**Selection from crystals that contain titanium by density**

Candidates: 11 crystals that contain titanium. Target: a density of 7.3 g/cm³, within 0.2 g/cm³. Method PBEsol, code GPAW, one candidate per run.

Each candidate's mean atomic mass is available in advance, as listed here.

| candidate | structure | mean atomic mass (u) |
|---|---|---|
| TiPbS3 | cubic perovskite | 70 |
| TiWN | Cm | 82 |
| Ti2AlIr | P4/mmm | 79 |
| Ti5SiC6 | P31m | 28 |
| TiAlNiRu | P4mm | 59 |
| Y4Hf2TiSnO14 | C2/m | 50 |
| TiNiSi2 | Pmn2_1 | 41 |
| ZrTiC2 | I4_1/amd | 41 |
| Ti2Cu3 | P4/nmm | 57 |
| CaTiO3 | P4mm | 27 |
| TiWMoSi6 | Fmm2 | 55 |

Trend from earlier results, limited to crystals that contain titanium: higher mean atomic mass, mostly higher density. Candidates are picked accordingly.

The first candidate is CaTiO3, with a calculated density of 3.9 g/cm³.

The value is below the target, so Ti2Cu3 comes next. Its mean atomic mass, 57 u, is higher, and its result is 7.1 g/cm³.

This crystal meets the criterion, so no further candidates are checked.